The biaxial strain in the (0001) plane at which Ni3Pb2S2 (R-3m) reaches a target mean nearest-neighbour distance

The question here is which biaxial strain in the (0001) plane sets the mean nearest-neighbour distance of Ni3Pb2S2 (R-3m) to 2.353 Å, within 0.001 Å, and we answer it with r2SCAN calculations in GPAW. Calculations are possible at -1.5, 0, +1.5 and +3 % and at no intermediate or further settings.

The search begins at 0 %, where the result is 2.349 Å.

The current result is too low. It is known that stretching a crystal usually moves its atoms apart. The search accordingly steps to +1.5 %, where the value becomes 2.353 Å.

The result meets the target within the tolerance, and the search stops after two runs.